## A crystal among crystals of the Cu3Au type with the target maximum zone-centre phonon frequency without LO shift

I went looking among 12 crystals of the Cu3Au type for one with a maximum zone-centre phonon frequency without LO shift of 367 cm⁻¹ (tolerance 8 cm⁻¹), running SevenNet with SevenNet-0 on one candidate after another. The table below gives the mean atomic mass of each candidate, known before the search.

\begin{tabular}{lr}
\hline
candidate & mean atomic mass (u) \\
\hline
Li3Cu & 21.1 \\
VZn3 & 61.8 \\
VAg3 & 93.6 \\
SrPb3 & 177.3 \\
InAg3 & 109.6 \\
NbCo3 & 67.4 \\
MnNi3 & 57.8 \\
InCd3 & 113.0 \\
Cu3Pt & 96.4 \\
GaPt3 & 163.7 \\
Fe3Pd & 68.5 \\
TiAl3 & 32.2 \\
\hline
\end{tabular}

From what we already know about crystals of the Cu3Au type, a lower maximum zone-centre phonon frequency without LO shift usually comes with a higher mean atomic mass. That guided the next pick.

For NbCo3, my first calculation, I got 206 cm⁻¹.

Too low. Next I took TiAl3, whose mean atomic mass is lower (32.2 u), and got 255 cm⁻¹.

That was too low. I tried Li3Cu next, with a mean atomic mass of 21.1 u, which is lower, and found 369 cm⁻¹.

So this is the crystal I was looking for, and I stopped after three runs.